Which of 9 point defects in crystals that contain oxygen has a gap between filled and empty levels of 5.68 eV, within 0.20 eV? We calculate the gap between filled and empty levels candidate by candidate with HSE12 in the unnamed code.

Before the search starts, we list the distance to the site's neighbours of each candidate from earlier calculations.

```
candidate  crystal structure                      defect  mean distance to neighbours (Å)
Ga2O3                   C2/m  Fe-doped, cell of 40 atoms                           2.0257
BaGeB2O6                 R-3                      25% Al                           1.7573
Ca2Ta2O7               Fd-3m   P-doped, cell of 44 atoms                           2.3813
Zn2BiSbO6                R-3  Se-doped, cell of 30 atoms                           2.6062
GaCuO2                Pna2_1  Al-doped, cell of 32 atoms                           1.7639
LaCuO2                  R-3m                    12.5% Cd                           2.1261
Ca3SnO                 Pm-3m  Si-doped, cell of 40 atoms                           3.3646
Zr3TiO8                P-43m  Bi-doped, cell of 48 atoms                           2.0792
ZnO                rock salt  Se-doped, cell of 54 atoms                           2.3610
```

Among point defects in crystals that contain oxygen, a larger distance to the site's neighbours has mostly gone together with a smaller gap between filled and empty levels in earlier results, and the search makes use of this.

The search opens with Si-doped Ca3SnO. Its gap between filled and empty levels is 0.59 eV.

Too low. Next comes Fe-doped Ga2O3, with a smaller distance to the site's neighbours of 2.0257 Å. We obtain 4.78 eV.

To raise the result, we pick Al-doped GaCuO2, whose distance to the site's neighbours is smaller at 1.7639 Å. The calculation gives 1.69 eV.

For Al-doped GaCuO2 the value moves the wrong way. The distance to the site's neighbours guides the search only in part, and we continue. Since the result is too low, we go to a smaller distance to the site's neighbours: BaGeB2O6 with 25% Al, at 1.7573 Å, gives 5.74 eV.

This crystal matches the target of 5.68 eV, and the search stops after four runs.